### The biaxial strain in the (001) plane at which Cr2Tl (I4/mmm) attains a chosen volume per atom

We ask at which biaxial strain in the (001) plane the volume per atom of Cr2Tl (I4/mmm) reaches 15.20 Å³, within 0.02 Å³, and answer this with PBE calculations in GPAW 26.7.0. Runs are available at -3, -1.5, 0, +1.5 and +3 % and at no other settings.

Beginning at 0 %, we find 15.26 Å³. The value so far is too high. Since stretching a crystal usually gives it more volume, the next run moved to -1.5 %, which gave 15.21 Å³. This meets the target of 15.20 Å³ within the tolerance, which concludes the search.